Which pressure gives Ti2PN (P4/mmm) a volume per atom of 11.722 Å³, within 0.030 Å³? We find out by calculation with MACE-MPA-0 in MACE 0.3.16. Only the settings 0, 3, 6, 9 and 12 GPa are open to us.

We begin at 6 GPa. The result is 12.026 Å³. At this point the value is too high. A known fact helps here: pressure lowers the volume per atom. It points the search toward 9 GPa. The value for 9 GPa is 11.876 Å³.

The last two runs define a straight line. That line hits the target at roughly 12.1 GPa. The run at 12 GPa, the nearest setting, gives 11.732 Å³. This meets the target within the tolerance. The search took three runs.

For reference, the next table gathers all of these runs in the order in which they were done.

| pressure (GPa) | volume per atom (Å³) |
|---|---|
| 6 | 12.026 |
| 9 | 11.876 |
| 12 | 11.732 |